This section finds the strain along [010] under uniaxial stress that gives Ta2Nb2TeC2S (Pmm2) a density of states near the Fermi level of 0.405 states/eV per atom. The tolerance is 0.004 states/eV per atom. RPBE calculations in SIESTA are used. The available settings are 0, +1, +2 and +3 %. No other settings can be run.

First run: 0 %, giving 0.462 states/eV per atom. The first run used a setting at one end of the range. Its result was too high. Only settings on one side remain, so the next run uses +1 %. It gives 0.431 states/eV per atom.

A linear estimate from the last two runs puts the target near +1.8 %. We run at +2 %, the closest setting, and get 0.404 states/eV per atom. The result meets the target of 0.405 states/eV per atom within the tolerance. The search ends after three runs.